Which of 9 crystals that contain molybdenum has a formation energy of -0.81 eV/atom, within 0.03 eV/atom? The formation energy is calculated for one candidate at a time, with PET-MAD-S 1.6+D3(BJ) in UPET.

The mean nearest-neighbour distance of each candidate, known from earlier calculations, is listed in the following table.

```
candidate    structure  mean nearest-neighbour distance (Å)
Li2Mo6P3Cl3         Pm                                2.512
W2Mo2TeSe7        P3m1                                2.544
W2MoSi4Ge2          C2                                2.553
Mo2Se3S         Pmn2_1                                2.465
Mo4TeSe4S3          Cm                                2.472
MoTeS               Cm                                2.500
WMoS4             C2/m                                2.403
W2Mo2Se3S5          Cm                                2.430
W2MoGe6           C222                                2.626
```

In the earlier results for crystals that contain molybdenum, the formation energy was mostly higher for crystals whose mean nearest-neighbour distance is larger. This trend guided the order in which candidates were examined.

1. First, W2Mo2TeSe7 is calculated, giving a formation energy of -0.62 eV/atom.
2. Since the value is too high, a candidate with a smaller mean nearest-neighbour distance is chosen. Li2Mo6P3Cl3 (2.512 Å) gives -0.53 eV/atom.
3. The result for Li2Mo6P3Cl3 does not follow the rule of thumb and lies further from the target. Other factors besides the mean nearest-neighbour distance evidently play a part. The search continues. With the result too high, Mo2Se3S is taken next, as its mean nearest-neighbour distance of 2.465 Å is smaller. It gives -0.83 eV/atom.

The target -0.81 eV/atom is thereby met, so this crystal was taken as the one looked for.